For TaPO5 (C2/c), which biaxial strain in the (100) plane brings the volume per atom to 12.28 Å³, within 0.04 Å³? We calculate it with PBEsol, using SIESTA. Any run has to use one of -3.6, -2.4, -1.2 and 0 %. Settings in between are not available.

The first calculation is at −2.4 %, and it gives 11.99 Å³. The current value is too low, and stretching a crystal usually gives it more volume. So the next run uses 0 %. The result is 12.55 Å³. Drawing a line through the last two points puts the target near −1.2 %. We take −1.2 %, the closest option, and get 12.27 Å³. That is within the tolerance, so the search stops here.